**Picking out a crystal of wanted electron affinity from films that contain gallium**

Target: an electron affinity of 3.5 eV, within 0.1 eV, from a pool of 15 films that contain gallium. Each run covers one candidate, using r2SCAN in VASP. Earlier calculations give the band gap of each candidate, listed below.

```
candidate	crystal structure	film	band gap (eV)
Ga3AlAs4(11-20)	P3m1	4.0 Å	2.14
ScGa3C3(11-20)	P-6m2	8.6 Å	0.55
Ga2Te5(100)	I4/m	7.9 Å	1.51
GaN(110)	zinc blende	8.0 Å	1.87
GaB2N3(100)	Imm2	8.2 Å	2.56
Al2GaInN4(100)	I-4	9.0 Å	0.72
Al2GaIn2P5(11-20)	R3m	6.0 Å	0.89
AlGa2As2P(010)	Imm2	7.9 Å	1.39
Ga2InSbAs2(11-20)	P3m1	4.3 Å	1.67
AlGa4Sb2As3(11-20)	R3m	4.1 Å	1.70
LiGaPb2O6(10-10)	P-31m	18.7 Å	0.35
Al2GaAs3(010)	Imm2	6.1 Å	0.64
GaCuS2(110)	I-42d	5.6 Å	1.22
Ga2In3Sb2As3(11-20)	R3m	8.6 Å	1.10
Al4GaAsP4(11-20)	R3m	7.8 Å	1.66
```

Earlier results for films that contain gallium show that those with a larger band gap mostly have a smaller electron affinity. This guides the choice of candidates.

A first run on Al2GaAs3(010) yields 4.8 eV.

Too high. Moving to a larger band gap, we try GaN(110) (1.87 eV) and get 4.0 eV.

With the result too high, we turn to Ga3AlAs4(11-20), which has a larger band gap (2.14 eV). Result: 3.7 eV.

A straight line through the last two results puts the target at a band gap of about 2.32 eV. Of the candidates left, GaB2N3(100) comes nearest with 2.56 eV, and it gives 3.4 eV.

The search is therefore over: this crystal meets 3.5 eV.